# Searching crystals that contain nitrogen for a chosen band gap

Using GPAW with HSE06@PBE, the band gap is calculated for one candidate at a time, to find which of 10 crystals that contain nitrogen has a value of 1.666 eV, within 0.100 eV. Before these calculations, the crystal structures were relaxed with PBE, which is another method.

For every candidate, the mean atomic mass is already available, as shown below.

| candidate | structure | mean atomic mass (u) |
|---|---|---|
| SiGe2Sn3N8 | Pm | 45.8 |
| GaInN2 | Pmn2_1 | 53.1 |
| AlGaB2N4 | P3m1 | 21.8 |
| MgZnSiGeN4 | P1 | 30.8 |
| AlGaIn2N4 | Ama2 | 47.8 |
| BiNO4 | I4_1/amd | 47.8 |
| YN | rock salt | 51.5 |
| InAlN2 | I4_1/amd | 42.5 |
| YAl3B2N6 | P3m1 | 23.0 |
| InAlN2 | P-6m2 | 42.5 |

For crystals that contain nitrogen, previous calculations suggest that a higher mean atomic mass usually goes together with a smaller value of the band gap. The search made use of this trend.

1. The search starts with InAlN2 (I4_1/amd), which gives 2.394 eV.
2. Since the result is above the target, a crystal with a higher mean atomic mass is chosen next. This is AlGaIn2N4, whose mean atomic mass is 47.8 u, and it gives 1.734 eV.

The result is within the tolerance, which means this crystal is the answer, found after two runs.